The task is to locate the pressure for which the lattice parameter c of Ga3In2P5 (R3m) equals 47.7748 Å, with a tolerance of 0.0500 Å. All runs use PET-OMAD-S in UPET. Runs can be carried out at 0, 2, 4 and 6 GPa, and at no other settings.

For the first run, at 0 GPa, the value obtained is 48.8454 Å. It is known that pressure usually shortens the lattice parameters. With the current value too high, the search therefore continues at 4 GPa, where the result is 48.1035 Å.

From a straight line through the latest two points, the target is expected at about 5.8 GPa. The next run therefore uses 6 GPa, the closest available setting, and yields 47.7989 Å. That value is acceptable, and the search is complete.